The question is at which share of Si replaced by Ge the mean nearest-neighbour distance of TiNiSi (half-Heusler) reaches 2.3968 Å, within 0.0020 Å. This can be answered with calculations using MACE-MPA-0+D3(BJ) in MACE. Runs can be set up at 0, 25, 50, 75 and 100 %, but not at any setting other than these.

A first run at 25 % comes out at 2.3849 Å. Since the result is too low and a single run cannot tell the direction, I checked 50 % as well. The result there is 2.3973 Å. That is within tolerance of the target, so the search stops here.